Finding the pressure that gives ZrHfS4 (P-3m1) the wanted minimum direct gap

So here's the problem: for ZrHfS4 (P-3m1), what pressure gives a minimum direct gap of 1.17 eV, to within 0.01 eV? We'll work it out with PBE+D3(BJ) calculations in VASP. The set of possible runs is limited to 0, 1, 2 and 4 GPa.

We start at 0 GPa and get 1.44 eV. So the opening run was at the edge of the range, and it gave too high a value. There is no room to go further out, which means every remaining candidate is on one side. We take 2 GPa next and get 1.28 eV.

A linear estimate from the last two points puts the target near 3.4 GPa. So we go to 4 GPa, the closest available setting, and get 1.17 eV. Since this is within the tolerance of the target value, there is no need for another run.